**Dependence of the band gap of Mg2ZnO3 (P-3m1) on strain along [0001] under uniaxial stress**

Calculations with r2SCAN, performed in the unnamed plane-wave code, were used to establish at which strain along [0001] under uniaxial stress the band gap of Mg2ZnO3 (P-3m1) came to 3.975 eV within a tolerance of 0.010 eV. Runs were possible only at the following settings: -3.6, -2.4, -1.2 and 0 %.

The initial setting was -3.6 %, for which 4.104 eV was obtained. Because the opening run sat at an extreme of the range and its result exceeded the target, the search continued from the one side left open. Setting -2.4 % was tried next and yielded 4.043 eV. From a linear estimate based on the last two runs, the target was expected at about -1.1 %. The next run, at -1.2 %, gave 3.973 eV. This value satisfied the tolerance set for the target, and the search finished after three runs in total.